For NiIrRu2Si8 (P2/m), the goal is a strain normal to the plane of −1.4 %, with a tolerance of 0.1 %. The setting to vary is the biaxial strain in the (001) plane, and each run is a PBEsol calculation in VASP. The available runs cover -1, -0.5, +0.5 and +1 % and nothing in between.

At −1 %, the first calculation yields 1.6 %. It is known that a crystal that is stretched in a plane usually gets thinner across it. With the current value too high, the search moves to +0.5 % and obtains −0.7 %. The last two results, joined by a straight line, suggest about +0.96 %. At +1 %, the nearest setting on offer, the value is −1.3 %. This lies close enough to the target to end the search.